# Search among crystals of space group C2/m for a target transverse speed of sound

The target is a transverse speed of sound of 1.974 km/s, within 0.090 km/s. The candidates are 13 crystals of space group C2/m. Each run uses PBEsol in the unnamed plane-wave code on one candidate. Previous calculations provide the volume per atom of all candidates. The table below lists them.

```
candidate   volume per atom (Å³)
Ta2Br                     18.568
ScInN2                    11.872
Sr4MnPdO6                 14.496
Cs3LaLu2S6                28.302
Ca2TiMn2O8                11.600
W2S3O3                    20.543
TaCu5                     12.502
NaLiAl2O4                  8.852
Mg2Nb2O7                  13.475
Sc3GaIn2N6                11.343
MgTiO3                    10.411
CdPbS2                    22.660
BaW2S6                    24.293
```

The choice of candidates is guided by earlier results. For crystals of space group C2/m, those with a larger volume per atom mostly have a lower transverse speed of sound. Sr4MnPdO6 is calculated first. It gives 3.266 km/s. This is above the target. The next crystal is W2S3O3, whose volume per atom of 20.543 Å³ is larger. It gives 2.438 km/s. A linear estimate gives about 23.932 Å³ for the volume per atom. Among the remaining crystals, BaW2S6 at 24.293 Å³ is nearest. It gives 1.865 km/s. A linear estimate from the last two results gives a volume per atom of about 23.580 Å³. The closest remaining candidate is CdPbS2, with 22.660 Å³. Its result is 2.016 km/s. The result matches the target of 1.974 km/s within the tolerance. The search ends with this crystal.